# Pressure as a means to set the mean nearest-neighbour distance of Ta2O5 (I4/mmm)

We determine, with PBE in CP2K, the pressure at which Ta2O5 (I4/mmm) attains a mean nearest-neighbour distance of 1.8871 Å to within 0.0020 Å. The accessible settings are restricted to 0, 2.5, 5 and 7.5 GPa.

Starting at 0 GPa gives 1.9078 Å. With the value too high, the next step follows from physics: pressure usually brings the atoms closer together. Hence 5 GPa, giving 1.8871 Å. With this result within tolerance, the search for 1.8871 Å ends.